Screening crystals of space group I-4 for a given band gap

Which of 11 crystals of space group I-4 has a band gap of 2.3 eV, within 0.1 eV? The band gap is calculated with PBEsol in VASP, one candidate at a time.

Each candidate's volume per atom is known from earlier calculations and appears in the following table.

```
candidate    volume per atom (Å³)
CdAg2SiTe4                  30.56
ZnCu2SiS4                   17.59
LaScAlBiO6                  11.79
V4Ge5Sn                     17.70
MgCuAgSiSe4                 23.03
ZrSi5N8                     10.53
MgZnGaAgS4                  20.86
ZnHgSiSe4                   24.29
Y2WSiO8                     11.47
Si4Ge5Sn                    22.45
LiGa2AgTe4                  29.51
```

For crystals of space group I-4, earlier results show that the band gap is mostly smaller when the volume per atom is larger, so the next candidate is chosen with that in mind. Calculated first, ZnHgSiSe4 gives a band gap of 1.0 eV. That lies below the target. Choosing a smaller volume per atom leads to ZnCu2SiS4, at 17.59 Å³, which gives 1.6 eV. Too low, so the search moves to a smaller volume per atom. Y2WSiO8, at 11.47 Å³, gives 2.9 eV. The result is too high. Next is LaScAlBiO6, whose volume per atom is larger at 11.79 Å³, and it gives 2.3 eV. Its result matches the target of 2.3 eV within the tolerance, and the search stops after four runs.